For 13 crystals of space group Fmm2, the question is which one reaches a Debye temperature of 202.6 K within 20.0 K. One candidate after another is calculated with PET-OMat-S, using UPET.

Values of the volume per atom, taken from earlier calculations, are shown for every candidate in the table.

```
candidate     volume per atom (Å³)
Co2Sn3Pb                     19.25
MnFe2NiB2                     9.14
HfTa3Si2                     16.71
HfTiTaAl9                    16.35
Cu2HgGeTe2S2                 24.86
VPdPt                        14.57
In2CdSnAs2P2                 27.94
TiTa3Si2                     16.01
ZrTa3Si2                     16.90
Na3SbSe2S2                   25.83
Ag12Sn3Sb                    19.55
MgZnCd2Se2S2                 25.58
Al2B2P3N                     13.64
```

Previous results show a trend within crystals of space group Fmm2: a larger volume per atom mostly goes with a lower Debye temperature. The search uses this to choose. First in line is TiTa3Si2. Its calculated Debye temperature is 402.2 K. This is too high, so a crystal with a larger volume per atom comes next: Cu2HgGeTe2S2, whose volume per atom is 24.86 Å³. It gives 208.1 K. With this value inside the tolerance, the search is complete after two runs.